Finding the pressure that gives ZrTiNb4N6 (C2) a chosen lattice parameter b

The question is which pressure brings the lattice parameter b of ZrTiNb4N6 (C2) to 9.14 Å, within 0.01 Å. Runs with PBEsol in VASP 6.6.1 are used to find it. The search is restricted to 0, 3, 6 and 9 GPa, since runs are possible at these settings alone.

The first run, at 0 GPa, gives 9.22 Å. The value obtained so far was too high. It is known that pressure usually shortens the lattice parameters. The next run therefore used 6 GPa, on the side this points to. It gave 9.17 Å. The last two runs suggest, by a linear estimate, a setting of about 9.6 GPa. The closest available one is 9 GPa. It gives 9.14 Å. With this result, the target of 9.14 Å is met within the tolerance. The search is complete.